# Adjusting biaxial strain in the (0001) plane to reach a target volume per atom in ScGaIn2O6 (R3)

Calculations at the MACE-MPA-0 level in MACE 0.3.16 are used here to find at which biaxial strain in the (0001) plane the volume per atom of ScGaIn2O6 (R3) equals 12.23 Å³, within 0.02 Å³. The available settings are -1.2, 0, +1.2 and +2.4 %, and runs at settings in between are not possible.

A first run at 0 % comes out at 12.08 Å³. So far the result is too low. It is known that stretching a crystal usually gives it more volume. Following this, the search moves to +1.2 % and obtains 12.24 Å³. With this result inside the tolerance, no further runs are needed.